This memo sets out a search for the biaxial strain in the (110) plane giving GaN (zinc blende) a minimum optical phonon frequency of 511 cm⁻¹ within 3 cm⁻¹, using PBEsol calculations in VASP. The settings that can be calculated are -2.4, -1.2, +1.2 and +2.4 %. Values in between cannot be run.

A first calculation at +2.4 % yields 489 cm⁻¹. The first result, taken at the end of the range, falls short of the target. That leaves settings on one side only, and -1.2 % is tried next, giving 544 cm⁻¹. A straight line through the last two runs reaches the target at about +1.0 %. The nearest available setting is +1.2 %, which gives 513 cm⁻¹. That is close enough to the target, and the search stops at this point.

The following table summarises every run, in the sequence in which each was made.

```
strain (%)  min. optical phonon at Γ (cm⁻¹)
2.4                                     489
-1.2                                    544
1.2                                     513
```